This search determines the uniaxial strain along z that brings the shortest interatomic distance of Ga2O3 (corundum) to 1.919 Å, within 0.001 Å. Calculations use PBEsol and are performed in the unnamed plane-wave code. Runs are available only at the following settings: -3, -2.25, -1.5, -0.75 and 0 %.

At 0 %, the calculated value is 1.931 Å. As stretching a crystal usually moves its atoms apart, a value that is too high indicates on which side to continue. The next run uses −1.5 % and yields 1.923 Å.

A straight line through the last two runs reaches the target at about −2.25 %. The nearest available setting is −2.25 %, which gives 1.919 Å. The search is terminated: the tolerance is satisfied after three runs.

Summary of all runs, in the order carried out:

```
strain (%),shortest distance (Å)
0,1.931
-1.5,1.923
-2.25,1.919
```